## Finding a crystal with a wanted Debye temperature among crystals that contain hafnium

The aim is to find, among 12 crystals that contain hafnium, a crystal whose Debye temperature is 216 K within 20 K. Each candidate is calculated in turn with PET-OMAD-S in UPET 0.3.1. The mean atomic mass of each candidate is already known:

```
candidate      structure  mean atomic mass (u)
Hf3AlB8           P6/mmm                  54.1
HfTaSi              Ima2                 129.2
Sr4Hf4Pb4BiAs         P1                 155.5
HfTiWC3             P3m1                  74.4
Hf2TaC2N            P3m1                  96.0
HfTaNb4N6           Amm2                  67.9
Hf3WCN3             P4mm                  96.7
HfSiO4            I4_1/a                  45.1
ZrHf3Si4Se2S2       I4mm                  80.1
HfAl3             I4/mmm                  64.9
CaHfPt2             Amm2                 152.2
Zr2HfC3           I4/mmm                  66.2
```

For crystals that contain hafnium, earlier results show that the Debye temperature is mostly lower when the mean atomic mass is higher, so the next candidate is chosen with that in mind.

The first candidate is HfTiWC3, and its Debye temperature comes out as 585 K.

That lies above the target. Choosing a higher mean atomic mass leads to Sr4Hf4Pb4BiAs, at 155.5 u, which gives 169 K.

By a straight line through the last two results, the target lies at a mean atomic mass of roughly 146.3 u. Next is CaHfPt2 (152.2 u), with a result of 213 K.

Its result matches the target of 216 K within the tolerance, and the search stops after three runs.